# Going through films that contain arsenic to match an electron affinity

Which of 14 films that contain arsenic has an electron affinity of 3.697 eV, within 0.030 eV? To find out, we run HSE06@PBE calculations in GPAW, one candidate per run. One thing to keep in mind is that the structures were relaxed beforehand with a different method, PBE. The table below lists the band gap of each candidate, known from earlier calculations.

```
candidate             crystal structure                     film  band gap (eV)
Al2GaAs3(100)                      Imm2                    8.1 Å            1.8
Al2Ga2BiSb2As(11-20)                  –   9 Å, As at the surface            1.1
AlAs(10-10)                    wurtzite                   14.0 Å            2.2
Ga2SbAs(110)                          –   9 Å, As at the surface            1.0
In3SbAs2(110)                         –  13 Å, Sb at the surface            0.7
CaZn2As2(10-11)                   P-3m1                   12.9 Å            1.5
Al2Ga3As5(100)                     Imm2                    4.1 Å            2.4
Ga3AsP2(11-20)                     P3m1                    3.9 Å            2.5
BAs(110)                    zinc blende                   15.3 Å            1.1
MgSiAs2(010)                     Pna2_1                    4.2 Å            2.1
AlIn2As3(100)                     I-4m2                    8.5 Å            1.6
AlGa2As2P(11-20)                   P3m1                   10.0 Å            1.5
AlInAs2(11-20)                      R3m                    8.4 Å            1.8
Al5GaAs6(10-10)                    P31m                   18.2 Å            1.9
```

Earlier results for films that contain arsenic show that those with a larger band gap mostly have a smaller electron affinity, so we use that to choose.

First up is Ga3AsP2(11-20), at 3.384 eV. Below the target. Next is Al5GaAs6(10-10), whose band gap is smaller at 1.9 eV, giving 3.668 eV. So the search is over, since this crystal is the one being looked for.